The task is to find the pressure that gives H3C4S2NO (P-1) an effective electron mass of 0.668 mₑ. The result may differ from the target by 0.030 mₑ. Each run uses HSEsol in the unnamed code. The structures used here were not relaxed with the same method. Their relaxation had been done with HSE06+D3. The available settings are limited to 0, 1.5, 3 and 6 GPa.

The search starts at 0 GPa. The result is 1.041 mₑ. With the starting setting at the edge of what is available and its result above the target, the search can only proceed in one direction. It moves to 3 GPa, where the calculation returns 0.679 mₑ. This is within the tolerance of the target. The search stops here.